Problem: from 14 crystals that contain palladium, find a crystal with a volume per atom of 25.24 Å³ (tolerance 0.30 Å³). The volume per atom is computed with PBE+D3(BJ) in VASP for one candidate at a time. The search is guided by the mean atomic mass, which is known for all candidates:

| candidate | structure | mean atomic mass (u) |
|---|---|---|
| PdBi2 | I4/mmm | 174.8 |
| PdP2 | I4/mmm | 56.1 |
| Y2AlPd3I2 | I-4m2 | 97.2 |
| PdPt3Te4 | Cm | 150.3 |
| Hf2AlPd3Cl2 | I-4m2 | 96.8 |
| PdSbI | Pca2_1 | 118.4 |
| PdPtTe2SeS | Pm | 111.3 |
| TiAlPd4I2 | Imm2 | 94.3 |
| Ti2AlPd3I2 | I-4m2 | 87.0 |
| PdTeS | P3m1 | 88.7 |
| Zr2AlPd3Cl2 | I-4m2 | 74.9 |
| Pd2Te2SeS | P3m1 | 96.5 |
| PdPtSe2 | C2/m | 114.9 |
| Nb2PdS6 | C2/m | 53.8 |

For crystals that contain palladium, earlier results indicate that a higher mean atomic mass mostly goes with a larger volume per atom. The search uses this relation.

The search begins with Nb2PdS6, and the result is 18.45 Å³.

The last value is too low. Choosing a higher mean atomic mass leads to PdSbI, with a mean atomic mass of 118.4 u, which gives 25.13 Å³.

This crystal is the one sought, and the search ends.